We want the share of Ti replaced by Sn at which TiO2 (P6_3/mmc) has a volume per atom of 27.54 Å³, within 0.20 Å³. The calculations for this are done with PBEsol in Quantum ESPRESSO. The available settings are 0, 25, 50, 75 and 100 %, and runs can only be done at these values.

Our first run is at 0 %. It gives 24.15 Å³. Here is what we know so far: the first run used the end of the range, and its value is too low. The remaining settings all lie on one side of it. Trying 50 % next, we get 26.53 Å³. The linear estimate from the last two runs is about 71 %. The closest setting we can use is 75 %, which gives 27.65 Å³. This result is within the tolerance, and we are done after three runs.